Which of 12 crystals of two elements has a minimum direct gap of 1.411 eV, within 0.100 eV? To find out, the minimum direct gap is calculated with HSE06 in VASP 6.6.1 for one candidate at a time. Geometries were taken from an earlier relaxation with r2SCAN.

The table below lists the mean atomic mass of each candidate, which is already known.

```
candidate    structure  mean atomic mass (u)
Sn3N4           P6_3/m                  58.9
BeF2            P6_222                  15.7
Bi2O3           P2_1/c                  93.2
InP        zinc blende                  72.9
GaP        zinc blende                  50.3
WO3             P6/mmm                  58.0
SiGe3             P3m1                  61.5
TlSe            I4/mcm                 141.7
HgSe            P3_221                 139.8
PdO           P4_2/mmc                  61.2
GeC                R3m                  42.3
MgS           P4_2/mnm                  28.2
```

In the search that follows, one guide is the trend seen earlier for crystals of two elements: where the mean atomic mass is higher, the minimum direct gap is mostly smaller. The search starts with SiGe3. Its minimum direct gap is 0.716 eV. Since the value falls short of the target, the search moves to GaP, whose mean atomic mass of 50.3 u is lower. Its result is 2.874 eV. A linear estimate from the two latest results places the target near a mean atomic mass of 57.9 u. Among the remaining candidates, WO3 (58.0 u) is closest, and its result is 2.265 eV. The result lies above the target. The next candidate therefore has a higher mean atomic mass, namely PdO at 61.2 u, and gives 0.886 eV. Being too low, the value points to a lower mean atomic mass. Accordingly, Sn3N4 (58.9 u) is calculated next, giving 1.373 eV. This crystal is the one sought, and the search ends after five runs.